Using GPAW 26.7.0 with PBE, the workflow calculates the band gap of 11 crystals that contain lithium one by one until it finds a value of 4.178 eV, within 0.200 eV. A prior relaxation with PBEsol provided the crystal structures on which these calculations are based.

The table below gives the mean atomic mass of each candidate, which is available before the search begins.

```json
[
  {"candidate": "LiAg2Cl6", "structure": "P321", "mean atomic mass (u)": 48.4},
  {"candidate": "Li8GeO6", "structure": "R-3", "mean atomic mass (u)": 14.9},
  {"candidate": "Li2TaNbO6", "structure": "Pmm2", "mean atomic mass (u)": 38.4},
  {"candidate": "LiHf2SbO6", "structure": "I-42m", "mean atomic mass (u)": 58.2},
  {"candidate": "LiPb", "structure": "CsCl type", "mean atomic mass (u)": 107.1},
  {"candidate": "LiAl3", "structure": "Cu3Au type", "mean atomic mass (u)": 22.0},
  {"candidate": "Li2CO3", "structure": "C2/c", "mean atomic mass (u)": 12.3},
  {"candidate": "LiGeBO4", "structure": "I-4", "mean atomic mass (u)": 22.1},
  {"candidate": "CsLiTa2O6", "structure": "R3m", "mean atomic mass (u)": 59.8},
  {"candidate": "LiAuO2", "structure": "C2/c", "mean atomic mass (u)": 59.0},
  {"candidate": "LiGaO2", "structure": "R-3m", "mean atomic mass (u)": 27.2}
]
```

Since, among crystals that contain lithium, the band gap has mostly been smaller where the mean atomic mass is higher, the workflow takes this into account when choosing the next candidate.

1. Beginning with LiAl3, the workflow obtains a band gap of 0.000 eV.
2. This is too low, so the next candidate should have a lower mean atomic mass. The choice is Li2CO3, whose mean atomic mass is 12.3 u, and it gives 5.102 eV.
3. From the last two points, a linear estimate suggests a mean atomic mass of roughly 14.1 u. The candidate nearest to this is Li8GeO6, with 14.9 u, and its result is 4.284 eV.

This crystal satisfies the target within the tolerance, which ends the search after three runs.